# A crystal with the target maximum zone-centre phonon frequency without LO shift among crystals of two elements

I want to find which of 15 crystals of two elements has a maximum zone-centre phonon frequency without LO shift of 97.69 cm⁻¹, within 20.00 cm⁻¹. I calculate the maximum zone-centre phonon frequency without LO shift one candidate at a time with SevenNet-0 in SevenNet.

Earlier calculations give the following volume per atom for the candidates:

| candidate | structure | volume per atom (Å³) |
|---|---|---|
| W2Mo3 | I4/mmm | 16.09 |
| BiSb | R3m | 34.09 |
| Ir3Ru7 | P-6m2 | 14.18 |
| Co3Cu | P-6m2 | 11.07 |
| TaRu | CsCl type | 16.09 |
| CoGe | P2_13 | 12.58 |
| CuMo3 | R-3m | 14.95 |
| CuAg | WC type | 15.23 |
| MnCo3 | P-6m2 | 10.36 |
| NbN | NiAs type | 10.95 |
| Ni3Ir | R-3m | 12.12 |
| Ag5Hg4 | I4/mmm | 20.44 |
| NiF2 | rutile | 11.48 |
| ZrO2 | I4_1/amd | 14.92 |
| Ga2Pt | antifluorite | 18.03 |

For crystals of two elements, earlier results suggest that the maximum zone-centre phonon frequency without LO shift is mostly lower when the volume per atom is larger. I pick the next candidate with this in mind.

For Ga2Pt, the first candidate, I get 135.43 cm⁻¹. Too high, so I move to a larger volume per atom and pick Ag5Hg4 (20.44 Å³). The result is 101.53 cm⁻¹. The result is close enough to 97.69 cm⁻¹, which makes this the crystal I was after.